We look for the thickness of a film with (0001) faces that gives SiO2 (P3_221) a minimum direct gap of 4.23 eV, to within 0.02 eV, using PBE+D3(BJ) in CP2K. We take structures that were relaxed beforehand with PBE, not with the method of these calculations. The only settings we can calculate are 5.5, 7.4, 9.2 and 11 Å.

Starting point 7.4 Å. Result: 4.09 eV. That is too low, and one run does not show which way to go. A second run at 11 Å gives 4.28 eV. Since the results at 7.4 Å and 11 Å bracket the target, we try 9.2 Å, which lies in between, and get 4.22 eV. This is within the tolerance, so the search stops here.

Here are the runs from this entry, in the order they ran.

```
thickness (Å)  minimum direct gap (eV)
7.4                               4.09
11                                4.28
9.2                               4.22
```